Control of the share of Si replaced by Ge to set the density of Si (I4/mmm)

For Si (I4/mmm), the share of Si replaced by Ge required for a density of 4.03 g/cm³ within 0.10 g/cm³ is located by successive r2SCAN runs in GPAW 26.7.0. Calculations are available only at the following settings: 0, 25, 62.5, 87.5 and 100 %.

An initial run at 87.5 % gives 4.67 g/cm³.

The result is above the target. A single run does not indicate the direction, so 62.5 % is tested next, giving 4.03 g/cm³.

This meets the target of 4.03 g/cm³ within tolerance, and the search stops.